A target minimum direct gap: choosing among crystals of space group P3m1

Suppose we need a minimum direct gap of 2.405 eV, within 0.080 eV, and have 14 crystals of space group P3m1 to choose from. Using PBE0@PBE in GPAW, we calculate the minimum direct gap of one candidate after another. The structures themselves were relaxed with PBE, not with the method used for the values.

Each candidate's mean atomic mass is already available:

```
candidate,mean atomic mass (u)
SiGe2,57.78
Ge3SnO8,38.72
Mg2CdO3,34.84
Mg3TeSeS,51.92
Cd2HgSeS2,94.75
BeCd2SeS2,62.82
GaInN2,53.14
ZnCdSe2,83.93
Al4Ga2Sb4AsP,70.03
Zn3TeSeS,72.46
Ga3In3AsP5,65.29
HfSiC2,57.65
YAlGa4N6,39.90
AlInP2,50.94
```

In earlier results for crystals of space group P3m1, the minimum direct gap mostly falls as the mean atomic mass rises, so a higher mean atomic mass points to a smaller minimum direct gap. This guides our choice. We start with AlInP2. Its minimum direct gap comes out as 2.915 eV. That is too high, so the next crystal should have a higher mean atomic mass: BeCd2SeS2, with 62.82 u. It gives 2.568 eV. A straight line through the last two results puts the target at a mean atomic mass of about 68.40 u. Of the crystals left, Al4Ga2Sb4AsP (70.03 u) comes nearest, and it gives 1.315 eV. The last two results give a linear estimate of about 63.76 u for the mean atomic mass. Of the remaining crystals, Ga3In3AsP5, at 65.29 u, is nearest, and it gives 1.419 eV. After four runs, we stop. The results and the search rule point to a mean atomic mass between 62.82 u and 65.29 u for the wanted crystal. No candidate left untried has a value there. The nearest we found was 2.568 eV, for BeCd2SeS2.